Which thickness of a film with (10-10) faces gives InN (wurtzite) an electron affinity of 4.4 eV, within 0.1 eV? Runs with HSE06 in the unnamed code are used to find it. Before these calculations, all structures had been relaxed with PBE. Runs are available only at 6.2, 9.3, 12.4 and 15.5 Å.

Run one is at 15.5 Å and gives 4.9 eV. The starting setting was the most extreme one available. Its value exceeded the target. Settings on the far side do not exist, so the search moved the other way. With 12.4 Å, the value is 4.8 eV. The direction was right, and the step was too small. At 9.3 Å, further on, the result is 4.7 eV. The result is closer but not yet there. A run further on, at 6.2 Å, gives 4.4 eV. This is within the tolerance of the target, so the search stops.